## The effective hole mass of crystals that contain gallium: a search for a given value

Calculations with PBE+D3 in VASP are performed on one candidate at a time to find which of 9 crystals that contain gallium has an effective hole mass of 2.392 mₑ, within 0.050 mₑ.

The band gap of each candidate, known from earlier calculations, is listed in the following table.

| candidate | band gap (eV) |
|---|---|
| Ga3InSe4 (P3m1) | 0.518 |
| AlGa3O6 (R3) | 3.155 |
| SrLaGaO4 (I4mm) | 3.346 |
| Al3Ga2InP6 (P31m) | 1.542 |
| GaP (zinc blende) | 1.618 |
| Ga4AsP3 (Amm2) | 1.226 |
| Ga4TeSeS2 (P3m1) | 0.382 |
| Ga3InS4 (P3m1) | 1.218 |
| Ga4TeSe2S (P3m1) | 0.596 |

For crystals that contain gallium, it is known from earlier results that the effective hole mass is mostly larger where the band gap is larger. This relation served as a guide in the search. The first crystal examined is Al3Ga2InP6, and its effective hole mass is 0.312 mₑ. This result is too low, so a crystal with a larger band gap is taken next: AlGa3O6, with a band gap of 3.155 eV. It gives 1.528 mₑ. The result lies below the target. Accordingly, SrLaGaO4, whose band gap of 3.346 eV is larger, is calculated next and gives 2.374 mₑ. The target of 2.392 mₑ is reached within the tolerance, and the search was completed after three runs with this crystal.